At which pressure does the density of Al8TeSe3O8 (C2/m) reach 3.92 g/cm³, within 0.01 g/cm³? Answered by PET-OMAD-S calculations in UPET 0.3.1. The settings are limited to 0, 2.5, 5 and 7.5 GPa.

First run at 0 GPa: 3.82 g/cm³. So far the value is too low. It is known that pressure raises the density, so the next run uses 2.5 GPa and gives 3.90 g/cm³. The last step helped but fell short, so 5 GPa is next, giving 3.97 g/cm³. Between 2.5 GPa and 5 GPa the result crosses the target of 3.92 g/cm³, but both miss the tolerance, and there is no setting between them. Best result: 3.90 g/cm³, for 2.5 GPa. A straight line between the two reaches the target near 3.2 GPa.

The runs described above are listed below in the order they were made.

| pressure (GPa) | density (g/cm³) |
|---|---|
| 0 | 3.82 |
| 2.5 | 3.90 |
| 5 | 3.97 |